PtRh5B6 (R32): setting the density by adjusting the biaxial strain in the (0001) plane

To find the biaxial strain in the (0001) plane at which PtRh5B6 (R32) has a density of 10.56 g/cm³ (within 0.01 g/cm³), I did a series of PBEsol runs with Quantum ESPRESSO. The set-up only allows runs at -1, -0.5, 0, +0.5 and +1 %, so I can't check any intermediate values.

Starting at 0 %, I obtained 10.61 g/cm³. Because stretching a crystal usually lowers its density, a value that is too high tells you which side of the range to search. I therefore went to +1 % and got 10.56 g/cm³. That falls within the tolerance, so no further runs were needed.